### Selecting from crystals of space group Pm that contain phosphorus by formation energy

Candidates from 12 crystals of space group Pm that contain phosphorus are calculated one by one with MACE-MPA-0 in MACE 0.3.16 until one has a formation energy of -0.3037 eV/atom within 0.0100 eV/atom. Previously calculated mean nearest-neighbour distances of the candidates are given in the table below.

```
candidate	mean nearest-neighbour distance (Å)
In4As3P	2.631
Al2In2PN3	2.073
Al2In2BiP3	2.499
Al2GaInP3N	2.188
Ga2SbP	2.458
In3AsPN	2.378
GaInP2	2.449
Al2Ga2AsP3	2.393
Al2InP2N	2.163
Ga5InAs3P3	2.422
Fe3Rh3AsP2	2.339
Al2GaIn2As2P3	2.458
```

Since earlier results for crystals of space group Pm that contain phosphorus show that a larger mean nearest-neighbour distance mostly goes with a higher formation energy, the choice follows this trend. The first candidate, Al2In2BiP3, gives -0.1724 eV/atom. The value exceeds the target, so Fe3Rh3AsP2, with a smaller mean nearest-neighbour distance of 2.339 Å, comes next and gives -0.4516 eV/atom. A linear estimate from the last two results places the target at a mean nearest-neighbour distance of about 2.424 Å. The closest remaining candidate is Ga5InAs3P3, at 2.422 Å, which gives -0.3558 eV/atom. This is too low, so a crystal with a larger mean nearest-neighbour distance follows: Ga2SbP (2.458 Å), which gives -0.2502 eV/atom. A straight line through the last two points gives a mean nearest-neighbour distance of about 2.440 Å. We take GaInP2, whose mean nearest-neighbour distance of 2.449 Å is nearest among those left, and obtain -0.3058 eV/atom. This is the crystal sought, and the search ends.